The mean nearest-neighbour distance of crystals that contain selenium and a search for a target value

The task is to find, among 13 crystals that contain selenium, a crystal whose mean nearest-neighbour distance is 2.4326 Å to within 0.0100 Å. I run HSE06+D3 calculations in VASP for one candidate after another. The following list shows the mean atomic mass of all candidates, which is available before the search begins.

```json
[
  {"candidate": "MoSe2 (P6_3/mmc)", "mean atomic mass (u)": 84.6},
  {"candidate": "In2Sb2SeS (Pm)", "mean atomic mass (u)": 97.4},
  {"candidate": "HgSe (P3_221)", "mean atomic mass (u)": 139.8},
  {"candidate": "P8Se11S (P1)", "mean atomic mass (u)": 57.4},
  {"candidate": "ZrHfSe6 (P-1)", "mean atomic mass (u)": 92.9},
  {"candidate": "MgAl2Se4 (R-3m)", "mean atomic mass (u)": 56.3},
  {"candidate": "Zn2Al2Se5 (P-3m1)", "mean atomic mass (u)": 64.4},
  {"candidate": "Ga2SeS (Cm)", "mean atomic mass (u)": 62.6},
  {"candidate": "GaSe (R3m)", "mean atomic mass (u)": 74.3},
  {"candidate": "Mg2AsPSe6 (R3)", "mean atomic mass (u)": 62.8},
  {"candidate": "Sb5As3Se12 (Pm)", "mean atomic mass (u)": 89.1},
  {"candidate": "MgSe (rock salt)", "mean atomic mass (u)": 51.6},
  {"candidate": "Bi2Se2S (R-3m)", "mean atomic mass (u)": 121.6}
]
```

Within crystals that contain selenium, the earlier data show that a higher mean atomic mass usually means a larger mean nearest-neighbour distance. This guides which crystal I look at next.

The first candidate is ZrHfSe6. Its mean nearest-neighbour distance comes out as 2.5191 Å.

To bring the value down, I go to a crystal with a lower mean atomic mass: GaSe (74.3 u). It gives 2.4540 Å.

A straight line through the last two results puts the target at a mean atomic mass of about 68.2 u. Of the crystals left, Zn2Al2Se5 comes nearest, with 64.4 u, and it gives 2.4344 Å.

This is the crystal I was looking for, so the search ends here.